**Target density of states near the Fermi level of Cu3AsS4 (P-43m): determination of the share of S replaced by Se**

At which share of S replaced by Se does the density of states near the Fermi level of Cu3AsS4 (P-43m) reach 0.424 states/eV per atom, within 0.005 states/eV per atom? Calculations with r2SCAN in the unnamed code answer this. The choice of setting is restricted to 0, 25, 50, 75 and 100 %.

The search begins at 100 %, giving 0.437 states/eV per atom. With the first run at an extreme setting giving too high a value, the search can continue on one side only. It continues with 50 %, which gives 0.406 states/eV per atom. A straight line through the last two runs reaches the target at about 79 %. The nearest available setting, 75 %, gives 0.425 states/eV per atom. The target 0.424 states/eV per atom is met within the tolerance, which ends the search after three runs.